## Which of the films that contain silicon has the desired density of states near the Fermi level?

The aim was to find, among 15 films that contain silicon, a crystal whose density of states near the Fermi level is 0.293 states/eV per atom to within 0.020 states/eV per atom. Each candidate was calculated separately using rev-vdW-DF2 in CP2K. Earlier calculations provide the mean nearest-neighbour distance for every candidate, as shown in the following table.

| candidate | crystal structure | film | mean nearest-neighbour distance (Å) |
|---|---|---|---|
| Pt2Si(101) | I4/mmm | 9.8 Å | 2.415 |
| PdPtSi2(100) | Pmn2_1 | 7.1 Å | 2.402 |
| NiSi2SbP2(010) | – | 11 Å, Sb at the surface | 2.332 |
| Nb3V2W3Si6Ge4(100) | – | 12 Å, V at the surface | 2.631 |
| WSiGe(110) | I4mm | 18.4 Å | 2.591 |
| NbWSi2Ge2(100) | – | 12 Å, Ge at the surface | 2.629 |
| NiSi2AsP2(010) | – | 11 Å, As at the surface | 2.286 |
| MoSi2(001) | – | 8 Å, Si at the surface | 2.572 |
| Nb3Pt2W3Si6Ge4(100) | – | 12 Å, Pt at the surface | 2.653 |
| MoSiGe(001) | – | 8 Å, Ge at the surface | 2.619 |
| Hf2Nb3W3Si6Ge4(100) | – | 12 Å, Hf at the surface | 2.658 |
| NiSi2P3(010) | – | 11 Å, P at the surface | 2.247 |
| TaPtWSi2Ge(100) | – | 8 Å, Pt at the surface | 2.641 |
| Ti2SiGe(010) | – | 7 Å, Ge at the surface | 2.642 |
| WSi2(001) | I4/mmm | 3.9 Å | 2.550 |

Earlier results for films that contain silicon show that those with a larger mean nearest-neighbour distance mostly also have a higher density of states near the Fermi level, and this is used to guide the choice of candidates. The calculation for Hf2Nb3W3Si6Ge4(100), the first candidate, gives 0.564 states/eV per atom. That is too high, so the next candidate should have a smaller mean nearest-neighbour distance: Pt2Si(101), at 2.415 Å. It gave 0.296 states/eV per atom. This is the crystal in question, and the search ends after two runs.